We are looking for a crystal among 10 crystals that contain barium whose band gap is 0.847 eV, to within 0.200 eV. Each candidate is calculated with HSE06@PBE in GPAW, one after the other. We did not relax the structures with the same method. They had been relaxed with PBE before these calculations.

The mean atomic mass is already known for each candidate and is listed in the table below.

```
candidate,structure,mean atomic mass (u)
BaCdPbO4,I4mm,74
BaZrAl2O6,I-42m,38
BaNaZrBiO6,P4/nmm,56
Ba3WS6,Fm-3m,79
BaZnNF,P4/nmm,59
BaCSNCl,P2_1/m,46
BaBrCl,P4/nmm,84
Ba3HfSn2O9,P-3m1,65
BaCd2As2,P-3m1,102
BaCO3,R3m,39
```

Earlier results for crystals that contain barium show that those with a higher mean atomic mass mostly have a smaller band gap. We use this to guide the choice of candidates.

A first run for BaCO3 yields 6.186 eV.

Too high. We therefore moved to a higher mean atomic mass and took BaCd2As2, with 102 u. It yields 0.699 eV.

The result lies close enough to 0.847 eV, which makes this crystal the one we wanted. The search ended after two runs.